The task is to find, among 10 films that contain zinc, a crystal whose ionisation energy is 7.639 eV to within 0.040 eV. Candidates are computed one by one with PBEsol in VASP 6.6.1. For reference, the table below lists the band gap of every candidate, taken from earlier calculations.

| candidate | crystal structure | film | band gap (eV) |
|---|---|---|---|
| Mg2ZnHgSe4(010) | Cm | 8.4 Å | 1.8 |
| ZnSe(110) | zinc blende | 15.9 Å | 1.6 |
| ZnCd2Te3(010) | Imm2 | 20.2 Å | 1.1 |
| ZnCl2(110) | I-42d | 9.7 Å | 3.7 |
| Zn4HgTe5(11-20) | R3m | 6.5 Å | 1.4 |
| Mg3ZnO4(110) | P4/mmm | 6.3 Å | 2.3 |
| Zn3Cd2Se2S3(11-20) | R3m | 4.0 Å | 2.5 |
| ZnS(110) | zinc blende | 17.0 Å | 2.3 |
| Zn4TeS3(11-20) | P3m1 | 3.9 Å | 2.9 |
| ZnGeN2(11-20) | R3m | 6.4 Å | 0.8 |

Among films that contain zinc, a larger band gap has mostly gone together with a higher ionisation energy in earlier results, and we use this to choose.

We start with Mg2ZnHgSe4(010), whose ionisation energy comes out as 5.998 eV. Too low. The next candidate, ZnCl2(110), has a larger band gap (3.7 eV) and gives 7.636 eV. The search is therefore over: this crystal meets the requirement.